Finding the biaxial strain in the (001) plane at which Ti3VO8 (Cmmm) attains a chosen density

At what biaxial strain in the (001) plane does Ti3VO8 (Cmmm) reach a density of 4.422 g/cm³, within 0.010 g/cm³? I addressed this with a series of PBEsol calculations in VASP 6.6.1. Calculations can be carried out only at the following settings: -1.2, 0, +1.2 and +2.4 %.

The first run, at -1.2 %, gave 4.449 g/cm³. It is known that stretching a crystal usually lowers its density. As my value so far was too high, I moved to +1.2 %, where the calculation gave 4.310 g/cm³. Because the target lies between what I obtained at -1.2 % and at +1.2 %, the intermediate setting 0 % came next, giving 4.380 g/cm³. No available setting reached the target. The neighbouring settings -1.2 % and 0 % gave results on either side of 4.422 g/cm³, but neither fell within the tolerance. The closer of the two was -1.2 %, with 4.449 g/cm³, and a linear interpolation between them places the target at about -0.7 %.

The table below lists all the runs described above in the order in which I carried them out.

| strain (%) | density (g/cm³) |
|---|---|
| -1.2 | 4.449 |
| 1.2 | 4.310 |
| 0 | 4.380 |